## Finding the biaxial strain in the (10-10) plane that gives ZnSe (wurtzite) a set band gap

At which biaxial strain in the (10-10) plane would the band gap of ZnSe (wurtzite) come to 2.20 eV, within 0.01 eV? We answered this with HSE06@PBE runs in GPAW 26.7.0. Structural relaxation had been done separately, with PBE. Runs were possible only at -2.4, -1.2, 0, +1.2 and +2.4 %.

Starting at 0 %, we obtained 2.15 eV. The result fell short of the target. To find the direction, a second run followed at −1.2 %, which gave 2.20 eV. This was within the tolerance, and the search ended after two runs.